Task: among 11 crystals that contain antimony, find one with an effective electron mass of 0.185 mₑ, within 0.010 mₑ. Method: r2SCAN. Program: GPAW 26.7.0. One candidate per run. The candidates and their minimum direct gap, as known from earlier calculations, are as follows.

| candidate | minimum direct gap (eV) |
|---|---|
| CuSbS2 (P3m1) | 0.542 |
| Zr2Pb4Sb2O13 (Imm2) | 2.558 |
| B4SbAsP2 (Pmm2) | 0.932 |
| CuAgSb2Se4 (Pmn2_1) | 0.773 |
| LiSbS2 (P3m1) | 1.095 |
| Li2AgSbBr6 (Fm-3m) | 2.197 |
| Al2GaIn2Sb5 (Cm) | 0.774 |
| AlIn2SbP2 (I-4m2) | 0.832 |
| Cs2AgSbI6 (Fm-3m) | 1.657 |
| AgSbO3 (R-3) | 0.676 |
| Rb2CuSbCl6 (Fm-3m) | 1.895 |

Earlier results for crystals that contain antimony show a trend. Those with a larger minimum direct gap mostly have a larger effective electron mass. This guides the choice of candidates.

Start with CuAgSb2Se4. The run gives 0.273 mₑ. This is too high. The next choice is CuSbS2, whose minimum direct gap is smaller, at 0.542 eV. It gives 0.188 mₑ. This crystal is the one sought. The search ends.